### Which biaxial strain in the (0001) plane gives AlGaSeS (P3m1) the wanted minimum direct gap

At which biaxial strain in the (0001) plane does the minimum direct gap of AlGaSeS (P3m1) reach 1.1 eV, within 0.1 eV? We answer this with PBE+D3(BJ) calculations in Quantum ESPRESSO 7.5. Our setup supports runs at -1.2, 0, +1.2 and +2.4 % only.

The search begins at 0 %, with a result of 1.7 eV. This is too high, and one run does not show which way to move, so the second run goes to −1.2 %. It gives 1.9 eV. The direction of the last step is wrong. A run on the other side, at +1.2 %, yields 1.4 eV. A straight line through the two latest results meets the target near +2.6 %, so the next run uses +2.4 % and returns 1.1 eV. This value falls within the tolerance, and the search concludes.